At which biaxial strain in the (001) plane does the mean nearest-neighbour distance of Al6Pt6W (Cm) come to 2.5194 Å, within 0.0002 Å? We determine this with PBEsol in VASP. Calculations are possible at -3, -2, -1 and 0 % and at no intermediate or further settings.

A first calculation at -3 % gives 2.5379 Å. A first result above the target at the outermost setting leaves only one direction open. The search therefore turns to -1 % and finds 2.5193 Å. This is close enough to the target of 2.5194 Å, which ends the search after two runs.